On the mean nearest-neighbour distance of crystals that contain hafnium and the choice of a crystal with a set value

The question is which of 11 crystals that contain hafnium has a mean nearest-neighbour distance of 1.9428 Å, within 0.0300 Å. The mean nearest-neighbour distance is calculated with MACE-MPA-0 in MACE, one candidate at a time. The mean atomic mass of each candidate is already known and is listed in the following table.

| candidate | mean atomic mass (u) |
|---|---|
| HfC (P6_3mc) | 95 |
| Zr3HfC4 (Cmmm) | 63 |
| HfWO5 (Amm2) | 63 |
| HfFe2W (P4/mmm) | 119 |
| HfW3Se8 (P1) | 113 |
| ZrHfTi2O8 (C222) | 41 |
| ZrHf3N2 (Amm2) | 109 |
| HfVN2 (P3m1) | 64 |
| Sr3HfTiO7 (I4mm) | 50 |
| HfMoSi4 (P4/mmm) | 64 |
| Hf2TiVO8 (P-42m) | 49 |

In earlier results for crystals that contain hafnium, the mean atomic mass and the mean nearest-neighbour distance mostly rise together, and this relation guided which candidate came next.

A calculation for HfMoSi4, the first candidate, yields 2.6001 Å.

Too high a value calls for a lower mean atomic mass, so Hf2TiVO8, with 49 u, follows and gives 1.9280 Å.

Its result meets the target of 1.9428 Å within the tolerance, which identifies it as the crystal sought.